Looking through crystals that contain neodymium for a crystal with a given formation energy

Which of 10 crystals that contain neodymium has a formation energy of -0.58 eV/atom, within 0.10 eV/atom? We calculate the formation energy one candidate at a time with MACE-MPA-0 in MACE. Earlier work has given us the mean nearest-neighbour distance for all candidates, shown in the following table.

| candidate | structure | mean nearest-neighbour distance (Å) |
|---|---|---|
| Ba2NdIn | Heusler | 3.7288 |
| Nd2TiZnO6 | P4/mmm | 2.0838 |
| NdAgO2 | I4_1/amd | 2.4099 |
| NdCuSn | P6_3mc | 2.8396 |
| NdMn6Ge6 | P6/mmm | 2.5681 |
| NdRh2Si2 | I4/mmm | 2.5736 |
| Nd2Zr2O7 | Fd-3m | 2.1787 |
| NdAgSn | P6_3mc | 2.9552 |
| NdGaO3 | cubic perovskite | 2.1019 |
| NdAuSn | P6_3mc | 2.9316 |

We let earlier results for crystals that contain neodymium guide the choice. In those, the ones with a larger mean nearest-neighbour distance mostly have a higher formation energy.

1. The first candidate is Ba2NdIn, with a formation energy of 0.02 eV/atom.
2. We need to come down, so we try a smaller mean nearest-neighbour distance: NdAgSn at 2.9552 Å, which gives -0.64 eV/atom.

The search stops at NdAgSn, which gives -0.64 eV/atom and so meets the target. It took two runs.